### Strain along the line at right angles to a shortest lattice vector under uniaxial stress needed for a given band gap in BiSbS3 (single layer)

Calculations with PBE, run in VASP, were used to find the strain along the line at right angles to a shortest lattice vector under uniaxial stress that brings the band gap of BiSbS3 (single layer) to 0.844 eV, allowing a deviation of 0.003 eV. For this question the available runs cover -1.5, -0.75, 0, +0.75 and +1.5 % only.

Starting at +1.5 %, the calculation gives 0.756 eV.

The opening run sat at the end of the available range and fell short of the target. Only one direction is left to try, so +0.75 % follows, with a result of 0.801 eV.

A straight line through the last two runs reaches the target at about +0.03 %. The nearest available setting is 0 %, which gives 0.845 eV.

The value is close enough to the target of 0.844 eV, which ends the search after three runs.